**AlB3Sb4 (P-43m) and its formation energy: a scan of share of Sb replaced by As**

To find the share of Sb replaced by As giving AlB3Sb4 (P-43m) a formation energy of 0.08 eV/atom (tolerance 0.02 eV/atom), a series of PBEsol calculations was carried out in GPAW. The settings open to calculation are limited to 0, 25, 50, 75 and 100 %.

The first run, at 75 %, gives 0.20 eV/atom.

The result exceeds the target, and a second point is needed to see which way to go. At 25 % the value is 0.36 eV/atom.

The change was in the wrong direction. At 100 %, on the opposite side, the result is 0.08 eV/atom.

That is close enough to the target of 0.08 eV/atom, and the search stops after three runs.